### Matching a required longitudinal speed of sound among crystals of four elements

Which of 11 crystals of four elements has a longitudinal speed of sound of 6.51 km/s, within 0.20 km/s? The longitudinal speed of sound is calculated with PBEsol in VASP, one candidate at a time.

From earlier calculations, the candidates have the following values of volume per atom:

```json
[
  {"candidate": "MgZnSi2O6", "structure": "R3", "volume per atom (Å³)": 8.94},
  {"candidate": "Sr2LiAuO4", "structure": "P4/mmm", "volume per atom (Å³)": 13.72},
  {"candidate": "Al3GaInP5", "structure": "R3m", "volume per atom (Å³)": 21.33},
  {"candidate": "Zr2Hf2CN3", "structure": "P-3m1", "volume per atom (Å³)": 11.80},
  {"candidate": "AlSiCN", "structure": "P3m1", "volume per atom (Å³)": 10.43},
  {"candidate": "MgZnCd2Se4", "structure": "Pm", "volume per atom (Å³)": 26.19},
  {"candidate": "B4Sb2AsP", "structure": "P3m1", "volume per atom (Å³)": 15.21},
  {"candidate": "Mg6SbAs2P", "structure": "Fmm2", "volume per atom (Å³)": 24.31},
  {"candidate": "CaMgSn2O6", "structure": "R3", "volume per atom (Å³)": 12.28},
  {"candidate": "GaCuSiSe4", "structure": "I-4", "volume per atom (Å³)": 22.62},
  {"candidate": "SrCaSn2O6", "structure": "P4/mmm", "volume per atom (Å³)": 13.22}
]
```

The search is guided by a trend seen in earlier results for crystals of four elements: where the volume per atom is larger, the longitudinal speed of sound is mostly lower.

Starting with Zr2Hf2CN3, the result is 6.79 km/s. The value is too high. With a larger volume per atom of 13.22 Å³, SrCaSn2O6 is next and gives 6.91 km/s. This goes against the rule of thumb: the value for SrCaSn2O6 lies further from the target. Other factors besides the volume per atom play a part. To lower the result, a crystal with a larger volume per atom is taken: B4Sb2AsP (15.21 Å³). Its result is 7.04 km/s. The result for B4Sb2AsP moved away from the target, against the rule of thumb, so the volume per atom is not all that counts. To lower the result, a crystal with a larger volume per atom is taken: Al3GaInP5 (21.33 Å³). Its result is 6.53 km/s. The result lies within the tolerance, so this crystal is the one sought. The search took four runs.